### Memo: which of the crystals of space group Pmn2_1 that contain germanium meets the wanted minimum optical phonon frequency

I want to find which of the 10 crystals of space group Pmn2_1 that contain germanium reaches a minimum optical phonon frequency of 96.9 cm⁻¹, within 2.0 cm⁻¹. To answer this I calculate one candidate at a time with SevenNet-0 in SevenNet.

The table below gives the known mean atomic mass of each candidate.

| candidate | mean atomic mass (u) |
|---|---|
| CoRuSiGe | 65 |
| Si3Ge | 39 |
| Pd4SiGe | 88 |
| PtRuSiGe | 99 |
| Ti2Pd2SiGe | 68 |
| Ti2Pt2SiGe | 98 |
| CoPtSiGe | 89 |
| Ti2Co2SiGe | 52 |
| ZrNiGe2 | 74 |
| HfNiGe2 | 96 |

Earlier results for crystals of space group Pmn2_1 that contain germanium show that those with a higher mean atomic mass mostly have a lower minimum optical phonon frequency. This relation guides the choice among the candidates.

Starting with PtRuSiGe, I obtain a minimum optical phonon frequency of 56.8 cm⁻¹. The value lies below the target, which points to a lower mean atomic mass. The next candidate is Ti2Pd2SiGe, with 68 u, and it yields 69.9 cm⁻¹. That is too low, so the next candidate should have a lower mean atomic mass. I chose Ti2Co2SiGe, whose mean atomic mass is 52 u. It gives 90.4 cm⁻¹. Since the result is below the target, I picked a crystal with a lower mean atomic mass: Si3Ge, at 39 u. It gives 98.0 cm⁻¹. This crystal meets the criterion, so I stopped after four runs.